# Thickness of a film with (100) faces as a control parameter for the work function of Sc4InN5 (C2/m)

For Sc4InN5 (C2/m), the thickness of a film with (100) faces is varied until the work function comes within 0.01 eV of 3.07 eV, with each setting calculated in SIESTA at the PBE level. Relaxed structures from PBEsol served as input for the calculations reported here. The available settings are limited to 4.6, 9.2, 13.8 and 18.4 Å, and no runs are possible at other values.

The initial setting is 9.2 Å, for which the calculation gives 3.12 eV. The value obtained so far lies above the target. To determine the direction in which to proceed, a run at 18.4 Å is added, and 3.03 eV is obtained. Between 9.2 Å and 18.4 Å, where the target is known to lie, a run at 13.8 Å is made and gives 3.07 eV. With this result inside the tolerance, the search is complete after three runs.